Of 12 crystals that contain selenium, the one whose minimum direct gap equals 1.3 eV to within 0.1 eV is to be identified. Calculations are done singly, with PBEsol+D3 using GPAW.

Earlier calculations provide the formation energy for every candidate, as given in the following table.

```
candidate,structure,formation energy (eV/atom)
Zn3Te2Se,I-4m2,-0.44
GaIn5Se5S,P3m1,-0.52
Al4Se3S,P3m1,-0.72
KAuSeO6,P312,-0.64
Ga4Se3S,P3m1,-0.60
ZnAlGaSe4,I-4,-0.72
GaInSe2,P-3m1,-0.51
Al2SeS,R3m,-0.78
Al2SeS,P-3m1,-0.78
In2SeS,R3m,-0.55
Cd3Te2Se,I-4m2,-0.39
Ga2TeSe,P3m1,-0.41
```

Previous results for crystals that contain selenium point to an opposing tendency, namely that a higher formation energy mostly accompanies a smaller minimum direct gap. This informs the choice. The first calculation, for ZnAlGaSe4, yielded 1.9 eV. The result exceeds the target. The next candidate is therefore Ga4Se3S, whose formation energy is higher at -0.60 eV/atom. Its result was 0.9 eV. Drawing a straight line through the previous two results pointed to a formation energy of about -0.65 eV/atom. Among those left, KAuSeO6 (-0.64 eV/atom) was closest. Its result was 1.5 eV. After three runs, no crystal meeting the condition has been found. The results and the search rule together place the formation energy of the wanted crystal between -0.64 eV/atom and -0.60 eV/atom, a range that no remaining candidate occupies. Nearest to the target of 1.3 eV was KAuSeO6, with 1.5 eV.